What we want is the biaxial strain in the (110) plane at which Ga2TeS2 (I4_1md) has a mean nearest-neighbour distance of 2.358 Å, give or take 0.001 Å. To find it, we run r2SCAN calculations in the unnamed code. Here the choice is fixed in advance: a run is possible at -0.75, 0, +0.75 and +1.5 % and at no other setting.

At 0 %, the first calculation comes out at 2.350 Å. We are too low at this point. The physics helps here: stretching a crystal usually moves its atoms apart. So we move to +0.75 %, and that gives 2.354 Å. From a linear estimate based on the last two runs, the target should be near +1.50 %, so the next run is at +1.5 %, the nearest available, giving 2.358 Å. That is within the tolerance, so we stop.